Finding the pressure that gives Al3In3Sb4P2 (P3m1) a set volume per atom

The task: find the pressure that gives Al3In3Sb4P2 (P3m1) a volume per atom of 27.8 Å³, within 0.1 Å³. We calculate with PBEsol in VASP. Our data set gives results at 0, 0.5, 1 and 2 GPa only.

The first run, at 1 GPa, gives 28.3 Å³. Our current result is too high. Because pressure lowers the volume per atom, we choose 2 GPa next. That run gives 27.8 Å³. We are within the tolerance now, and the search stops after two runs.